We want to know at what share of Zn replaced by Mg the formation energy of Zn3CdTe2Se2 (Cmm2) comes to -0.79 eV/atom, give or take 0.02 eV/atom. To find out, we run PBE in VASP. The settings we are able to run are 0, 33.3, 66.7 and 100 %, and no others.

Starting at 33.3 %, we obtain -0.66 eV/atom. Too high so far. To see which way the value moves, we try 0 % and get -0.54 eV/atom. Drawing a straight line through the last two results, the target lies near 69 %. The nearest available setting, 66.7 %, gives -0.79 eV/atom. The result lies within the tolerance, which completes the search.

The following table gives each run mentioned so far, in the order in which it was made.

| share replaced (%) | formation energy (eV/atom) |
|---|---|
| 33.3 | -0.66 |
| 0 | -0.54 |
| 66.7 | -0.79 |